A crystal with a given longitudinal speed of sound among crystals that contain aluminium

Which of 11 crystals that contain aluminium has a longitudinal speed of sound of 4.336 km/s, within 0.100 km/s? The longitudinal speed of sound is calculated one candidate at a time with PBEsol in the unnamed plane-wave code.

The table below lists the mean nearest-neighbour distance of each candidate from earlier calculations.

| candidate | structure | mean nearest-neighbour distance (Å) |
|---|---|---|
| AlGa2AsP2 | C222_1 | 2.3762 |
| Al2In2BiAs3 | Amm2 | 2.5560 |
| NbAlCoCu | P4mm | 2.4986 |
| AlIn3SbAsP2 | Pmm2 | 2.5210 |
| GaAlSb2 | Pmn2_1 | 2.6488 |
| AlInCu2O4 | P-3m1 | 1.8895 |
| Al3Ga2InSb4P2 | C2 | 2.5376 |
| Sc4AlN5 | C2/m | 2.1690 |
| AlIn2Fe3Co6 | Immm | 2.4534 |
| AlGa3Cd4As4S4 | R3m | 2.4061 |
| Al2Ga4PN5 | C2 | 1.9698 |

The choice is guided by earlier results for crystals that contain aluminium. In these, the longitudinal speed of sound is mostly lower where the mean nearest-neighbour distance is larger.

1. AlIn2Fe3Co6 is calculated first. The longitudinal speed of sound is 5.832 km/s.
2. The result exceeds the target. We move to GaAlSb2, with a larger mean nearest-neighbour distance of 2.6488 Å, and get 4.343 km/s.

This crystal is the one that was looked for.